Band gap of ZnS (zinc blende) as a function of share of Zn replaced by Mg

At which share of Zn replaced by Mg does the band gap of ZnS (zinc blende) reach 3.33 eV, within 0.06 eV? This is determined by calculations with WC in GPAW 26.7.0. No settings other than 0, 25, 50, 75 and 100 % were considered in the calculations.

First, a run at 0 % is performed, giving 2.05 eV. The extreme setting used first gave too low a value. Consequently, only the settings on one side were left to be tried, and the run with 25 % followed, yielding 2.26 eV. The direction of the last step was correct, but the step was too small. A run at 75 %, further in the same direction, gives 2.83 eV. Continuing in the same direction, a run at 100 % is made, as the last step fell short. It yields 3.30 eV. This value lies within the tolerance, so the search was concluded after four runs.